**Finding the biaxial strain in the (0001) plane that gives Hf3Al3C5 (P6_3/mmc) the right volume per atom**

The aim here is to find the biaxial strain in the (0001) plane at which the volume per atom of Hf3Al3C5 (P6_3/mmc) reaches 11.49 Å³, within 0.04 Å³. Calculations with r2SCAN in VASP 6.6.1 provide the answer. Because runs can only be performed at -2, -1, 0, +1 and +2 %, the question comes down to choosing among these settings.

A first calculation at 0 % yields 11.82 Å³. It is known that stretching a crystal usually gives it more volume. Since the value found so far is too high, the search shifts accordingly to -1 %, where the result is 11.64 Å³.

On a linear estimate, the target lies at about -1.8 %. The nearest setting that can be used is -2 %, and it gives 11.47 Å³. The result sits close enough to the target to count as a hit, and the search finishes after three runs.